Question: at which biaxial strain in the (0001) plane does the in-plane stress of NbMoCN (P3m1) come to -16.16 GPa, within 2.00 GPa? I answer it with PBE calculations in SIESTA 5.4.2. The available settings are -2.4, -1.2, +1.2 and +2.4 %, and nothing in between.

The first run, at +1.2 %, gives 7.14 GPa.
So far the result is too high. I know that more stretching needs more tensile stress. That points to -1.2 %, and there I got -7.95 GPa.
A straight line through the last two runs reaches the target at about -2.5 %. The nearest setting available is -2.4 %, which gives -16.89 GPa.
That is within the tolerance, so I stop here.

The table lists every run so far, in the order of execution.

```
strain (%)	in-plane stress (GPa)
1.2	7.14
-1.2	-7.95
-2.4	-16.89
```